Finding the biaxial strain in the (11-20) plane that gives Hf2Al3Au (R-3m) the wanted mean nearest-neighbour distance

We want to find the biaxial strain in the (11-20) plane at which Hf2Al3Au (R-3m) has a mean nearest-neighbour distance of 2.7636 Å, within 0.0050 Å. The runs are done with vdW-DF-cx in SIESTA 5.4.2. Keep in mind that calculations are available only at -1.2, 0, +1.2 and +2.4 %, so the answer has to be one of these settings.

At 0 %, the first calculation yields 2.7753 Å.
So far the result is too high. Recall that stretching a crystal usually moves its atoms apart. Following that, we try -1.2 % next and obtain 2.7486 Å.
The search ends without a match. The neighbouring settings -1.2 % and 0 % give results on either side of 2.7636 Å, and both fall outside the tolerance. Of the two, 0 % comes closest, at 2.7753 Å. Interpolating linearly between them puts the target at about -0.5 %.